We want to find the pressure that brings the mean nearest-neighbour distance of KAlTeS (Pmm2) to 2.533 Å, give or take 0.004 Å, using r2SCAN in GPAW. Runs can be done at 0, 1.5, 3 and 4.5 GPa, but not at any setting in between or beyond.

A first calculation at 0 GPa yields 2.584 Å. The value we have is too high, and we know that pressure usually brings the atoms closer together. That points us to 3 GPa. This run gives 2.531 Å. This result is close enough, so no further runs are needed. Interpolation between the runs places exactly 2.533 Å at about 2.89 GPa.